# Screening of crystals that contain aluminium for a set estimated Vickers hardness

SevenNet-0+D3(BJ) calculations in SevenNet 0.13.0 are run one candidate at a time to find which of 9 crystals that contain aluminium has an estimated Vickers hardness of 4.5 GPa, within 0.4 GPa. Each candidate's volume per atom, known from earlier calculations, is given in the following table.

```
candidate   structure  volume per atom (Å³)
Al2SbAs         P-4m2                25.605
AlGaInN3           Cc                12.313
Al4GaSb2P3        R3m                23.212
AlGa3In2N6       P3m1                12.662
AlGaSbAs         P3m1                25.662
AlN          wurtzite                10.396
AlGaBP3            Pm                16.930
Al2SbAs          Pmm2                25.629
AlGa3In2P6       P3m1                21.850
```

Guiding the choice here is a trend from earlier results for crystals that contain aluminium, in which a larger volume per atom mostly comes with a lower estimated Vickers hardness.

Starting with AlGa3In2N6, the estimated Vickers hardness comes out as 11.0 GPa. Too high. Next comes AlGa3In2P6, whose volume per atom is larger at 21.850 Å³, and it gives 4.0 GPa. Since the result is too low, AlGaBP3 is chosen for its smaller volume per atom (16.930 Å³). It gives 5.3 GPa. After three runs, no crystal matching the target of 4.5 GPa was found. The results and the search rule place the required volume per atom between 16.930 Å³ and 21.850 Å³. No remaining candidate lies in this interval. Closest so far: AlGa3In2P6, with 4.0 GPa.